Band gap search among films that contain lithium

The band gap of 13 films that contain lithium is calculated one by one with PBEsol (unnamed code) until one reaches 2.0 eV within 0.2 eV. Earlier calculations give the following mean nearest-neighbour distance for the candidates.

| candidate | crystal structure | film | mean nearest-neighbour distance (Å) |
|---|---|---|---|
| Li5NCl2(11-20) | R-3m | 9.0 Å | 2.111 |
| LiTaO3(11-20) | R3c | 5.1 Å | 1.861 |
| LiAg3(0001) | P6_3/mmc | 11.7 Å | 2.791 |
| LiSc(100) | P4/nmm | 6.4 Å | 3.001 |
| Li2AgAu2(0001) | – | 12 Å, Li at the surface | 2.653 |
| LiCu2F5(001) | Cmcm | 14.6 Å | 1.899 |
| NaLi2Sc3N3Cl3(010) | Cm | 5.0 Å | 2.069 |
| Li4Ag2PbBi(11-20) | R3m | 7.1 Å | 2.726 |
| Na3LiAgBr2Cl3(100) | Imm2 | 7.9 Å | 2.595 |
| LiInO2(100) | I4_1/amd | 4.3 Å | 2.131 |
| Na5LiC6(010) | Imm2 | 18.2 Å | 1.880 |
| NaLiGa8(010) | C2/m | 6.3 Å | 2.636 |
| NaLiCl2(11-20) | R-3m | 9.4 Å | 2.507 |

Guide for the search: in earlier results for films that contain lithium, band gap mostly falls as mean nearest-neighbour distance rises, a larger mean nearest-neighbour distance going with a smaller band gap. First candidate: LiTaO3(11-20). Band gap: 3.9 eV. Too high, so the search moves to a larger mean nearest-neighbour distance. LiInO2(100), with 2.131 Å, gives 1.9 eV. Accepted as the crystal looked for. Total: two runs.